This section searches for the pressure that brings the shortest interatomic distance of NaBr (rock salt) to 2.73 Å, to within 0.03 Å, using PBEsol calculations in the unnamed code. Calculations can be run only at the settings -2, 0, 1.8, 4.2, 9, 18, 30, 45 and 60 GPa, so the answer has to be taken from among these values.

A first run is made at -2 GPa. It gives 3.09 Å.

It is known that pressure usually brings the atoms closer together. As the value obtained so far is too high, the search moves to 1.8 GPa, and the result there is 2.89 Å.

A linear estimate from the last two results places the target near 4.8 GPa, so the next run is at 4.2 GPa, the closest setting. It gives 2.83 Å.

Drawing a straight line through the two latest points puts the target at roughly 8.2 GPa. At 9 GPa, the nearest available setting, the result is 2.74 Å.

This is within the tolerance of the target, so the search ends after four runs.